Screening crystals that contain lead for a given band gap

Using PBE in SIESTA 5.4.2, I calculate the band gap of one candidate at a time, looking among 9 crystals that contain lead for a value of 0.708 eV within 0.070 eV.

Earlier calculations give the formation energy of each candidate:

```
candidate,formation energy (eV/atom)
Zr2SiPbO8 (I-4m2),-2.431
NbPb2SbO6 (Amm2),-1.640
HfNb2Pb3O9 (P4/mmm),-2.296
ZnAg2PbS4 (I-42m),-0.254
Co2NiPbO4 (P2/m),-0.786
Hg2PbP2 (Cmcm),-0.055
CaCd2PbO4 (P4/mmm),-1.321
ZrHf2Pb3O9 (Cmm2),-2.576
Cs2SnPbI3Cl3 (Pmmm),-1.440
```

Among crystals that contain lead, a higher formation energy has mostly gone with a smaller band gap in earlier results. This guides which candidate I try next.

The first candidate is HfNb2Pb3O9, and its band gap comes out as 0.000 eV. Since the value falls short, I move to a lower formation energy and choose ZrHf2Pb3O9 (-2.576 eV/atom). The result is 2.211 eV. A linear estimate places the target at about -2.386 eV/atom in formation energy. Among the remaining crystals, Zr2SiPbO8 (-2.431 eV/atom) is nearest. Its result is 1.717 eV. After three runs, I find no untried candidate with a formation energy between -2.431 eV/atom and -2.296 eV/atom, which is the range where the results so far and the search rule place the wanted crystal. The closest result was that of HfNb2Pb3O9, at 0.000 eV.